This section records a search for the biaxial strain in the (0001) plane at which the volume per atom of Nb2AsC (P6_3/mmc) equals 14.38 Å³ to within 0.04 Å³. All runs used PET-OMat-S in UPET. The answer has to come from runs at -2.4, -1.2, 0, +1.2 and +2.4 %, as I cannot run at any other setting.

At 0 %, the first run gives 14.60 Å³. The current value is too high. From physics, stretching a crystal usually gives it more volume. The next setting is therefore -2.4 %, and there the value is 14.19 Å³. A straight line through the last two runs reaches the target at about -1.3 %. The nearest setting available is -1.2 %, which gives 14.39 Å³. The result meets the target of 14.38 Å³ within the tolerance, so the search ends after three runs.